# Biaxial strain in the (100) plane required for a chosen minimum optical phonon frequency in MoB (Cmcm)

The aim is to find the biaxial strain in the (100) plane at which MoB (Cmcm) has a minimum optical phonon frequency of 194.1 cm⁻¹ to within 1.0 cm⁻¹, using r2SCAN in VASP 6.6.1. The settings open to us are limited to 0, +1.2, +2.4 and +3.6 %.

Starting at 0 %, we obtain 201.0 cm⁻¹.

Starting from an extreme setting gave a value above the target. That leaves only the settings on one side, and +1.2 % comes next, at 198.6 cm⁻¹.

A straight line through the last two runs reaches the target at about +3.4 %. The nearest available setting is +3.6 %, which gives 180.0 cm⁻¹.

Since +1.2 % and +3.6 % bracket the target, the next run is at +2.4 %, which gives 194.3 cm⁻¹.

That meets the tolerance, and the search finishes after four runs.

An interpolation puts exactly 194.1 cm⁻¹ at about +2.42 %.